### On the strain along [001] under uniaxial stress required for a given transverse strain of SrTaNb2O6 (Amm2)

The question considered here is which strain along [001] under uniaxial stress gives SrTaNb2O6 (Amm2) a transverse strain of 0.27 %, to within 0.03 %. It is answered with LDA calculations carried out in VASP. The set of settings at which calculations were possible is limited to -1.6, -0.8, +0.8 and +1.6 %.

The search begins at -1.6 %, where the value obtained is 0.34 %. At this stage the result is too high. It is known that a crystal that is stretched in one direction usually shrinks across it, and the search therefore moves to +0.8 %. This setting gives -0.18 %.

With the target bracketed by the runs at -1.6 % and +0.8 %, the next calculation is made at -0.8 %, within that interval, yielding 0.17 %. No available setting meets the target. The target of 0.27 % lies between the results for the neighbouring settings -1.6 % and -0.8 %, yet neither result falls within the tolerance. The closer of the two is -1.6 %, with 0.34 %. Linear interpolation between them reaches the target at approximately -1.27 %.